Which of 12 crystals of space group Imm2 has a mean nearest-neighbour distance of 1.72 Å, within 0.03 Å? We calculate the mean nearest-neighbour distance of one candidate at a time with PBEsol in ABINIT.

The search can draw on the mean atomic mass, known for all candidates and listed below.

| candidate | mean atomic mass (u) |
|---|---|
| B3P2N | 18.06 |
| TiSnPb2O6 | 67.70 |
| YScGaN3 | 40.93 |
| NaNO2 | 17.25 |
| Al2BP3 | 26.28 |
| Cu2GeS3 | 49.32 |
| Cu2GeO3 | 41.29 |
| Ga2B3P5 | 32.67 |
| AlGa2P2N | 40.40 |
| ZrTiPb2O6 | 64.95 |
| Cu2GeTe3 | 97.09 |
| In5AsP4 | 77.29 |

Earlier data on crystals of space group Imm2 suggest that the mean atomic mass and the mean nearest-neighbour distance rise together: a higher mean atomic mass mostly comes with a larger mean nearest-neighbour distance. The choice of candidates follows this.

The first candidate is ZrTiPb2O6, and its mean nearest-neighbour distance comes out at 2.04 Å. That is too high, so we pick a crystal with a lower mean atomic mass: AlGa2P2N, with 40.40 u. It gives 2.16 Å. AlGa2P2N goes the wrong way, which shows that the mean atomic mass alone does not decide the outcome. We carry on. Since the value lies above the target, we choose NaNO2 for its lower mean atomic mass, 17.25 u. Its result is 1.56 Å. The last two results, joined by a straight line, suggest a mean atomic mass of about 23.42 u. Among those left, Al2BP3 (26.28 u) fits best. Its result is 2.12 Å. On a straight line, the target sits at a mean atomic mass around 19.83 u. We pick B3P2N, whose mean atomic mass of 18.06 u comes closest, and obtain 1.71 Å. The result meets the target of 1.72 Å, so this crystal is the answer.